We search 12 crystals that contain nickel for an elastic constant C12 of 104.7 GPa within 3.0 GPa, running PBEsol in the unnamed plane-wave code on one candidate after another. We already know the formation energy of each candidate from earlier calculations, listed here.

```
candidate            formation energy (eV/atom)
FeNi6Pt (P4/mmm)                          -0.06
TiNiSi4 (R-3m)                            -0.43
Ni2CuSn (Heusler)                         -0.17
ThNi2P2 (P4/nmm)                          -1.12
HfNiSi4 (R-3m)                            -0.43
LuNi2 (cubic Laves)                       -0.51
Sc3Al3Ga2Ni (P-62m)                       -0.71
NiMo3 (Pm-3n)                              0.02
MgCoNi2C (P4/mmm)                         -0.16
Be3Ni (Cu3Au type)                        -0.27
ZrNiSi4 (R-3m)                            -0.49
Ti2Ni3S2 (R-3m)                           -0.53
```

For crystals that contain nickel, earlier results link a higher formation energy to a higher elastic constant C12 in most cases, and the search follows this trend.

The search begins with Ni2CuSn. Its elastic constant C12 comes out at 173.8 GPa. To bring the value down, we pick a crystal with a lower formation energy, Sc3Al3Ga2Ni at -0.71 eV/atom. It gives 51.3 GPa. The straight line through the two latest results hits the target near a formation energy of -0.47 eV/atom. ZrNiSi4, at -0.49 eV/atom, is the nearest remaining choice and returns 106.1 GPa. ZrNiSi4 lands at 106.1 GPa, within tolerance, and ends the search after three runs.